### Pressure needed to reach a target linear thermal expansion coefficient at 300 K for BAs (zinc blende)

At which pressure does the linear thermal expansion coefficient at 300 K of BAs (zinc blende) reach 3.4 ×10⁻⁶/K, within 0.1 ×10⁻⁶/K? Calculations with PBE in VASP 6.6.1 answer this. Runs are possible only at 0, 3, 6, 9 and 12 GPa.

A first calculation at 0 GPa returns 4.3 ×10⁻⁶/K.

With the first run at a limit of the range and its value too high, the remaining choices all lie on one side. The run at 3 GPa yields 3.8 ×10⁻⁶/K.

By a linear estimate, the target lies at about 5.4 GPa. Running at the nearest setting, 6 GPa, yields 3.4 ×10⁻⁶/K.

This falls within the tolerance, so the search for 3.4 ×10⁻⁶/K ends with three runs.